The question is which share of Sr replaced by Ca brings the entropy at 298 K of SrTe (rock salt) to 42.9 J/(K·mol of atoms), within 0.3 J/(K·mol of atoms). Each run uses PBEsol in VASP. Available settings for runs: 0, 25, 50, 75 and 100 %, and none in between.

The search starts at 0 % and gets 45.8 J/(K·mol of atoms). The first run used the extreme setting and gave a value that is too high, so only settings on one side remain. The next is 50 %, which gives 43.5 J/(K·mol of atoms).

The last step went the right way but not far enough. At 75 %, further on, the result is 42.1 J/(K·mol of atoms). No available setting hits 42.9 J/(K·mol of atoms). The results for the neighbours 50 % and 75 % bracket it without either falling within tolerance. The best is 50 % at 43.5 J/(K·mol of atoms). Linear interpolation estimates about 61 %.